This search looks among 13 crystals that contain gallium for one whose estimated Vickers hardness equals 4.22 GPa, within 0.20 GPa. Candidates are calculated one after the other with PET-MAD-S 1.6 in UPET 0.3.1. The following table gives the formation energy of the candidates, as obtained in earlier calculations.

| candidate | formation energy (eV/atom) |
|---|---|
| GaIn2B3Sb6 (P3m1) | 0.29 |
| Al2Ga2SbAs3 (Pmm2) | -0.44 |
| AlGa3P4 (P-43m) | -0.57 |
| AlGaPN (Pc) | -0.56 |
| Ga3InSb4 (P-4m2) | -0.22 |
| AlGaSbAs (Cm) | -0.35 |
| Ga4InAsP4 (R3m) | -0.45 |
| Al3Ga2InSb4P2 (C2) | -0.32 |
| AlGaIn4Sb6 (P3m1) | -0.21 |
| AlGa2InSb3P (P1) | -0.25 |
| AlGaBP3 (Imm2) | -0.37 |
| Al2Ga2B3As7 (I-4m2) | -0.16 |
| Ga3BP4 (P-43m) | -0.38 |

The choice of candidates is guided by earlier results for crystals that contain gallium: there, a higher formation energy mostly comes with a lower estimated Vickers hardness.

The first calculation is for Ga4InAsP4. Its estimated Vickers hardness comes out as 6.42 GPa.

The result is above the target. The search therefore moves to a crystal with a higher formation energy, AlGa2InSb3P (-0.25 eV/atom), which gives 4.18 GPa.

This value matches 4.22 GPa within the tolerance, so this crystal is the one that was looked for.